The question is at which biaxial strain in its plane the film height of GeBi2Te2S2 (single layer) reaches 10.63 Å, within 0.01 Å. It is answered by calculations with MACE-MPA-0 in MACE 0.3.16. At settings other than 0, +0.5, +1 and +1.5 %, no runs could be done.

Starting at 0 %, one obtains 10.79 Å. At the outermost setting the first result exceeds the target. The remaining candidates all lie on one side of it, so +0.5 % follows, with the result 10.71 Å. Drawing a straight line through the two most recent results gives an estimate of about +1.00 %. At the nearest available setting, +1 %, the value is 10.63 Å. With this value the tolerance is met, and the search is complete.

For reference, the complete sequence of runs is given below.

| strain (%) | height (Å) |
|---|---|
| 0 | 10.79 |
| 0.5 | 10.71 |
| 1 | 10.63 |